Screening crystals of space group R3m that contain phosphorus for band gap

The aim is a crystal among 9 crystals of space group R3m that contain phosphorus whose band gap is 0.761 eV, within 0.060 eV. The band gap is obtained with PBE+D3(BJ) in GPAW for one candidate after another. The crystal structures were relaxed beforehand with PBE. Known values of the mean atomic mass for all candidates are given below.

\begin{tabular}{lr}
\hline
candidate & mean atomic mass (u) \\
\hline
GaInSbP & 84.3 \\
GaAlP2 & 39.7 \\
GaInAsP & 72.6 \\
Mg2PBr & 39.9 \\
MgGeSbP & 62.4 \\
Ga2AsP & 61.3 \\
K4BeAsP & 38.8 \\
Ga2PN & 46.1 \\
Al2AsP & 40.0 \\
\hline
\end{tabular}

The choice among crystals of space group R3m that contain phosphorus is guided by earlier results. Within crystals of space group R3m that contain phosphorus, a higher mean atomic mass mostly comes with a smaller band gap.

1. For Mg2PBr, the first candidate, the band gap comes out as 0.462 eV.
2. The result falls short of the target. K4BeAsP, whose mean atomic mass is lower at 38.8 u, follows and gives 0.767 eV.

The crystal matches the target of 0.761 eV. The search ends after two runs.